Runs with SevenNet-0+D3(BJ) in SevenNet were carried out on MgZn5O6 (C2) to find the share of Zn replaced by Cd that gives a volume per atom of 12.71 Å³, within 0.20 Å³. For this question, results can be obtained at 0, 20, 60, 80 and 100 % only.

A first run was made at 0 %, giving 12.12 Å³.
As the value from the first run, made at the edge of the available settings, was too low, only settings on one side are left to be considered. The run with 60 % gives 14.25 Å³.
The linear estimate based on the last two runs is about 17 %. Since 20 % is the nearest available setting, it was chosen, giving 12.79 Å³.
The value is accepted, since it falls within the tolerance of the target. The search ends after three runs.